Aim: among 12 point defects in crystals that contain sulfur, find one with a maximum gap near the Fermi level of 1.15 eV, within 0.09 eV. Candidates are calculated one by one with WC in SIESTA 5.4.2.

Earlier calculations give the change in volume per atom of each candidate, as listed below.

```json
[
  {"candidate": "NaH3SO5", "crystal structure": "Cc", "defect": "5% N", "change in volume (%)": 0.672},
  {"candidate": "Zn4SeS3", "crystal structure": "Pm", "defect": "12.5% Ga", "change in volume (%)": 2.894},
  {"candidate": "Cd5Te4S", "crystal structure": "R3m", "defect": "I-doped, cell of 30 atoms", "change in volume (%)": 1.815},
  {"candidate": "LiLaSO", "crystal structure": "P4/nmm", "defect": "25% Hf", "change in volume (%)": -5.535},
  {"candidate": "PtS", "crystal structure": "P4_2/mmc", "defect": "Bi-doped, cell of 32 atoms", "change in volume (%)": 3.315},
  {"candidate": "Zn8SeS7", "crystal structure": "P3m1", "defect": "4.76% Cl", "change in volume (%)": 1.639},
  {"candidate": "ZnCu2GeS4", "crystal structure": "I-42m", "defect": "12.5% Cl", "change in volume (%)": 3.510},
  {"candidate": "VAg3Se3S", "crystal structure": "R3m", "defect": "P-doped, cell of 32 atoms", "change in volume (%)": -0.126},
  {"candidate": "ZnHgSeS", "crystal structure": "Cm", "defect": "12.5% Au, −3% biaxial strain in the (10-10) plane", "change in volume (%)": 0.673},
  {"candidate": "ZnCd2HgSe3S", "crystal structure": "Pm", "defect": "As-doped, cell of 32 atoms", "change in volume (%)": -0.579},
  {"candidate": "Li2ZnSnS4", "crystal structure": "I-4", "defect": "Ga-doped, cell of 32 atoms", "change in volume (%)": -1.715},
  {"candidate": "CaHgSO", "crystal structure": "P6_3mc", "defect": "Y-doped, +1.6% biaxial strain in the (0001) plane, cell of 32 atoms", "change in volume (%)": 0.364}
]
```

For point defects in crystals that contain sulfur, earlier results link a larger change in volume per atom with a smaller maximum gap near the Fermi level in most cases. That trend steers the choice of candidate.

First candidate: NaH3SO5 with 5% N. It gives 3.37 eV.

Since the value is too high, ZnCu2GeS4 with 12.5% Cl is chosen for its larger change in volume per atom of 3.510 %. Its result is 0.22 eV.

Joining the last two points with a straight line gives a change in volume per atom near 2.672 %. Zn4SeS3 with 12.5% Ga, with 2.894 %, is nearest among the rest and gives 1.16 eV.

That result meets the target of 1.15 eV, and the search stops after three runs.